## The effective electron mass of crystals that contain zinc and the search for a match

The search covers 10 crystals that contain zinc. The goal is an effective electron mass of 0.29 mₑ, within 0.01 mₑ. One by one, candidates get an r2SCAN calculation in the unnamed code. A separate method, PBEsol, was used earlier to relax the crystal structures. Earlier calculations give the band gap of each candidate. The table lists them.

| candidate | structure | band gap (eV) |
|---|---|---|
| Zn5Te3S2 | R3m | 0.8 |
| Zn2CdHgTe2Se2 | Pc | 0.7 |
| ZnCd2HgSe4 | Cm | 0.3 |
| Zn2SeS | Cm | 2.3 |
| ZnCd7Te8 | P3m1 | 1.3 |
| ScZnInO4 | R3m | 2.3 |
| Zn2TeSe | P2 | 1.1 |
| Zn5Te2S3 | C2 | 2.1 |
| MgZnO2 | C2/m | 2.9 |
| MgZn3Si4N8 | P1 | 4.0 |

Earlier results give a useful hint, at least for crystals that contain zinc. The band gaps and effective electron masses mostly move together. So a candidate with a larger band gap likely has a larger effective electron mass.

1. For Zn5Te2S3, the first candidate, the effective electron mass is 0.16 mₑ.
2. That falls short. Next is MgZn3Si4N8, whose band gap is larger at 4.0 eV. The calculation yields 0.34 mₑ.
3. To bring the value down, we need a smaller band gap. MgZnO2 has 2.9 eV and gives 0.29 mₑ.

So the search has found its crystal. It took three runs.